ScAlGa2N4 (R3m): setting the minimum optical phonon frequency by biaxial strain in the (0001) plane

Using VASP with PBE, we look for the biaxial strain in the (0001) plane at which the minimum optical phonon frequency of ScAlGa2N4 (R3m) comes to 100.71 cm⁻¹, to within 0.70 cm⁻¹. Runs are possible only at -0.8, 0, +0.8 and +1.6 %.

At 0 %, the first run gives 110.61 cm⁻¹. One point cannot show which way lowers the value, so a second run is made at -0.8 %: 114.45 cm⁻¹. Following a straight line through the last two runs leads to about +2.06 %. At +1.6 %, nearest to that, the result is 100.60 cm⁻¹. This falls within the tolerance, so the search for 100.71 cm⁻¹ ends with three runs.

All runs described above are listed below in the order in which they were made.

| strain (%) | min. optical phonon at Γ (cm⁻¹) |
|---|---|
| 0 | 110.61 |
| -0.8 | 114.45 |
| 1.6 | 100.60 |